### Adjusting biaxial strain in the (001) plane to obtain a given density for GaB2PN2 (I-4m2)

Calculations with PET-OMat-S, run in UPET, are used to locate the biaxial strain in the (001) plane at which the density of GaB2PN2 (I-4m2) comes to 4.348 g/cm³, with a tolerance of 0.010 g/cm³. Calculations are available at -1.2, 0, +1.2 and +2.4 % and at no other settings.

The first run, at +1.2 %, gives 4.200 g/cm³. So far the result is too low. It is known that stretching a crystal usually lowers its density, and this points the search toward −1.2 %. The value there is 4.344 g/cm³. This meets the target: at −1.2 %, the value is 4.344 g/cm³, after two runs in total.